**Exercise: searching crystals of three elements for a wanted minimum direct gap**

Exercise: which of 10 crystals of three elements has a minimum direct gap of 1.6 eV, within 0.2 eV? The minimum direct gap is calculated with GLLB-SC in GPAW, one candidate at a time. The atomic positions and cells had already been relaxed with PBEsol. The mean atomic mass is known in advance for each crystal. Here are the values.

```
candidate              mean atomic mass (u)
CaMgTe2 (P3m1)                        79.90
Ca2ZnF6 (Immm)                        28.84
ScAuSi (half-Heusler)                 90.00
Hf2GeN4 (Pm)                          69.38
CaMg2Sb2 (P-3m1)                      66.44
HfSnO4 (Cmmm)                         60.20
Rb2MoO4 (C2/m)                        47.27
Si5GeN8 (R-3m)                        23.22
ZrHfS4 (P2_1/m)                       66.33
Ba2ZnN2 (I4/mmm)                      73.61
```

To choose, we look at earlier results for crystals of three elements. There, a smaller minimum direct gap mostly goes with a higher mean atomic mass.

1. The search begins with Si5GeN8, which gives 4.4 eV.
2. The value exceeds the target. Next is HfSnO4, with a higher mean atomic mass, namely 60.20 u. The calculation gives 4.9 eV.
3. The value for HfSnO4 went away from the target. The mean atomic mass is clearly not the only factor. The search continues. We are too high. A crystal with a higher mean atomic mass should help. ScAuSi has 90.00 u and gives 1.7 eV.

So this is the crystal we wanted. The search took three runs.